# Finding the shear strain between [001] and [010] that gives Mg5ZnO6 (C2/m) the wanted mean nearest-neighbour distance

This entry tracks the search for the shear strain between [001] and [010] that brings the mean nearest-neighbour distance of Mg5ZnO6 (C2/m) to 2.078 Å, within 0.002 Å, using PBEsol calculations in Quantum ESPRESSO. We only have calculations at 0, +1.5, +3 and +4.5 %, so those are the settings to choose from.

We start at 0 %, which gives 2.103 Å. An extreme setting was tried first. The value there is too high. Only one direction is left open. Setting +1.5 % is run next. It yields 2.093 Å. The last step went the right way but not far enough, so the next run goes further, to +3 %. It gives 2.078 Å. The run at +3 % gives 2.078 Å, close enough to 2.078 Å. That took three runs in total.

To keep track, the runs above are listed again in the table, in the same order in which they were made.

```
strain (%)	mean nearest-neighbour distance (Å)
0	2.103
1.5	2.093
3	2.078
```